**Matching a set substitution energy within chlorine-doped crystals**

For 14 chlorine-doped crystals, the question is which one has a substitution energy of 6.28 eV, give or take 0.20 eV. The substitution energy of each candidate is calculated in turn with SevenNet-l3i5 in SevenNet 0.13.0. The table below lists the distance to the site's neighbours of each candidate, taken from earlier calculations.

| candidate | crystal structure | defect | mean distance to neighbours (Å) |
|---|---|---|---|
| Ge2N2O | Cmc2_1 | Cl-doped, cell of 30 atoms | 2.35 |
| Mg3CdO4 | P4/mmm | Cl-doped, −1% biaxial strain in the (001) plane, cell of 32 atoms | 2.49 |
| PtRuO4 | Cmmm | Cl-doped, cell of 24 atoms | 2.23 |
| KLuS2 | C2/m | Cl-doped, −1.5% biaxial strain in the (10-10) plane, cell of 36 atoms | 2.86 |
| IrRuO4 | Cmmm | Cl-doped, −1.5% biaxial strain in the (100) plane, cell of 24 atoms | 2.17 |
| Pb2TeS | R-3m | Cl-doped, cell of 28 atoms | 3.21 |
| TiN | I4/mmm | Cl-doped, −1% biaxial strain in the (001) plane, cell of 32 atoms | 2.28 |
| Al3GaO6 | R3 | Cl-doped, cell of 40 atoms | 2.25 |
| Zr2CN | P4/mmm | Cl-doped, cell of 32 atoms | 2.53 |
| MgSn2PbO6 | R3 | Cl-doped, cell of 30 atoms | 2.67 |
| NbRuO4 | Cmmm | Cl-doped, cell of 24 atoms | 2.42 |
| Mg3AlGaO6 | R3m | Cl-doped, cell of 44 atoms | 2.12 |
| PtBiTe | P2_13 | Cl-doped, cell of 24 atoms | 2.86 |
| CeO2 | fluorite | Cl-doped, cell of 24 atoms | 2.55 |

For chlorine-doped crystals, earlier results suggest that the substitution energy is mostly lower where the distance to the site's neighbours is larger. Candidates are chosen with this in mind. The search begins with Cl-doped Zr2CN, which gives 0.62 eV. Since the value is below the target, a candidate with a smaller distance to the site's neighbours is chosen: Cl-doped Mg3AlGaO6, at 2.12 Å. Its result is 6.36 eV. This is the crystal that was looked for, so the search ends here.